Finding, among crystals of space group Cm that contain sulfur, a crystal that meets a required transverse speed of sound

We seek, among 8 crystals of space group Cm that contain sulfur, a crystal with a transverse speed of sound of 2.174 km/s to within 0.030 km/s. Each candidate is calculated in turn with PBEsol, using VASP. What is known in advance is the mean atomic mass of each candidate, set out below.

| candidate | mean atomic mass (u) |
|---|---|
| Cd3HgS4 | 83 |
| Cd2SeS | 84 |
| Al2Se2S | 49 |
| Mg2SeS | 40 |
| In2Se2S | 84 |
| CdHg3S4 | 105 |
| Cu2HgSiTe3S | 96 |
| Ga2Se2S | 66 |

Earlier results for crystals of space group Cm that contain sulfur show that those with a higher mean atomic mass mostly have a lower transverse speed of sound. This guides the choice among the candidates.

The search starts with In2Se2S, and the result is 1.578 km/s.

This is too low, so a crystal with a lower mean atomic mass comes next: Al2Se2S, whose mean atomic mass is 49 u. It gives 2.412 km/s.

A straight line through the last two results puts the target at a mean atomic mass of about 59 u. Of the candidates left, Ga2Se2S comes nearest, with 66 u, and it gives 2.125 km/s.

With the value of 2.125 km/s for Ga2Se2S as the nearest result, the search has reached its end. What has been computed so far, read together with the rule that shaped the search, requires a mean atomic mass between 49 u and 66 u. Among the candidates still untried, none has a mean atomic mass in that range.